We screened 11 crystals of the CsCl type that contain vanadium for a density of 6.3 g/cm³, within 0.3 g/cm³, by calculating one candidate at a time with MACE-MPA-0 in MACE 0.3.16. The following table contains the mean atomic mass of all candidates, which was known in advance.

```
candidate	mean atomic mass (u)
NbV	71.92
VW	117.39
ZrV	71.08
VRu	76.01
HfV	114.72
VPt	123.01
TaV	115.95
VCr	51.47
ScV	47.95
VMn	52.94
VCo	54.94
```

The selection relied on a trend observed earlier for crystals of the CsCl type that contain vanadium: where the mean atomic mass was higher, the density was mostly higher as well.

We began with ScV, which gave 4.1 g/cm³.

The result fell short of the target, so a candidate with a higher mean atomic mass was calculated next. For ZrV, with 71.08 u, the result was 6.4 g/cm³.

The result met the target of 6.3 g/cm³ within the tolerance, and this crystal was taken as the one sought.